The task is to find the biaxial strain in the (100) plane at which In2Cd3SiO8 (Cm) has a band gap of 0.31 eV, within 0.02 eV. For this, calculations are made with PBE in GPAW. It should be kept in mind that runs are possible at -2, -1, 0, +1 and +2 % and at no other settings.

The first run is made at 0 %, and a value of 0.41 eV is obtained.

So far the value is too high. One run is not enough to show which way to go, so the calculation is repeated at -1 %, giving 0.51 eV.

If a straight line is drawn through the last two results, the target is reached at about +1.0 %. The run is made at the nearest available setting, +1 %, and gives 0.30 eV.

This is within the tolerance, so the search is complete.